At which pressure does Li2TaSbO6 (R3) have a density of 6.52 g/cm³, within 0.03 g/cm³? The calculations below, done with PBE in VASP, answer this. The available settings for runs are 0, 3, 6, 9 and 12 GPa, and no others.

I started at 0 GPa, which gives 6.38 g/cm³. The value so far is too low. Since pressure raises the density, the next run was 6 GPa, which gave 6.65 g/cm³. From a straight line through the last two points, the target falls at about 3.1 GPa. At 3 GPa, the nearest setting, the result is 6.52 g/cm³. That is close enough to 6.52 g/cm³, so no further runs are needed.

The table lists every run from the steps above, in order.

| pressure (GPa) | density (g/cm³) |
|---|---|
| 0 | 6.38 |
| 6 | 6.65 |
| 3 | 6.52 |